PET-OMat-S calculations in UPET 0.3.1 are used to find the biaxial strain in the (111) plane at which LiF (rock salt) has a volume per atom of 8.48 Å³, to within 0.01 Å³. Runs are limited to -0.5, 0, +0.5 and +1 %.

At 0 % the calculation gives 8.37 Å³.

Current value: too low. It is known that stretching a crystal usually gives it more volume. This points to +1 % as the next setting, and it gives 8.51 Å³.

Bracketed by 0 % and +1 %. Next run at +0.5 %, between them, gives 8.44 Å³.

No setting meets the tolerance. The target of 8.48 Å³ lies between the results for +0.5 % and +1 %, two neighbouring settings, but neither is close enough. The closer one is +1 %, at 8.51 Å³. A straight line between the two results reaches 8.48 Å³ at about +0.79 %.